The maximum atomic spin moment of crystals that contain manganese and the choice of one crystal to match a target

Out of 11 crystals that contain manganese, the aim was to find one with a maximum atomic spin moment of 4.52 μB, allowing 0.07 μB. Candidates were calculated one after another with PBE in SIESTA.

Before the search, we gathered the volume per atom of each candidate from earlier calculations:

| candidate | volume per atom (Å³) |
|---|---|
| BaLaMn2Sb4 (I4mm) | 28.62 |
| MnFeNi3Pt3 (P4mm) | 13.29 |
| TiMnO4 (Cmmm) | 10.08 |
| Mn3CdTe4 (P-3m1) | 25.59 |
| MnO (rock salt) | 11.17 |
| VMn3O8 (C2/m) | 9.58 |
| Cs2MnS2 (Ibam) | 32.97 |
| MnTl2CoCl6 (P-3m1) | 26.01 |
| Cs4MnCoS4 (I222) | 32.13 |
| MnTl2CoBr6 (P-3m1) | 29.90 |
| Mn2NiSi (F-43m) | 11.47 |

For crystals that contain manganese, earlier results indicated that a larger volume per atom mostly went with a larger maximum atomic spin moment. We used this to choose among the candidates. Starting with TiMnO4, we found a maximum atomic spin moment of 2.68 μB. Since the value was below the target, the search moved to a larger volume per atom with Cs2MnS2, at 32.97 Å³, which gave 4.50 μB. The value was close enough to 4.52 μB, and the search stopped with this crystal.